Out of 11 crystals of space group Cm that contain nitrogen, we wanted the one whose mean nearest-neighbour distance is 1.548 Å, give or take 0.020 Å. Each candidate was calculated in turn with PBEsol, using VASP. The mean atomic mass of every candidate was known beforehand. Here it is:

```
candidate,mean atomic mass (u)
ScIn3B2N6,41
Sc4AlInN6,34
Sc5AlN6,28
Al2B3N5,16
Al4In2P5N,42
Ta2NbN3,83
Sc4AlGaIn2N8,39
Zr2HfTi3N6,49
Sc2GaInN4,41
B8P3N5,16
YSc5GaN7,34
```

A helpful pattern from earlier work on crystals of space group Cm that contain nitrogen is that those with a higher mean atomic mass mostly have a larger mean nearest-neighbour distance. We can use that to decide which candidate to try.

The first candidate is ScIn3B2N6, and its mean nearest-neighbour distance comes out at 1.771 Å. Too high, so the next choice is a crystal whose mean atomic mass is lower. That is Al2B3N5, at 16 u, and it comes out at 1.558 Å. This crystal is the answer, since its result is within the tolerance of the target.